Among 9 lanthanum vacancies, one is sought whose defect formation energy equals 2.7 eV to within 0.4 eV. Candidates are calculated in turn with MACE-MPA-0, using MACE 0.3.16. Listed below is the outward shift of the neighbours of each candidate, as found in earlier calculations.

```
candidate,crystal structure,defect,mean outward shift of neighbours (Å)
LaAs,rock salt,"La vacancy, cell of 53 atoms",0.140
La,fcc,"La vacancy, cell of 35 atoms",0.004
LaTlSe2,R-3m,"La vacancy, cell of 27 atoms",0.356
LaYAl2O6,R32,"La vacancy, cell of 39 atoms",0.101
Ba2LaNbO6,C2/m,"La vacancy, cell of 39 atoms",0.060
LaTe3,–,"La vacancy, sheet, cell of 31 atoms",-0.035
LaCuSeO,P4/nmm,"La vacancy, cell of 31 atoms",0.252
La2SiGe,Amm2,"La vacancy (15-fold site), cell of 31 atoms",-0.002
La2TiZnO6,R-3,"La vacancy, cell of 29 atoms",0.262
```

The choice follows a trend seen in earlier results for lanthanum vacancies, in which a larger outward shift of the neighbours mostly goes with a higher defect formation energy.

The first candidate is the La vacancy in LaTe3, for which the defect formation energy comes out as 1.4 eV. Since the value is too low, the La vacancy in La2SiGe is calculated next, its outward shift of the neighbours (−0.002 Å) being larger. The result is 2.5 eV. This crystal is the one sought, and the search concludes after two runs.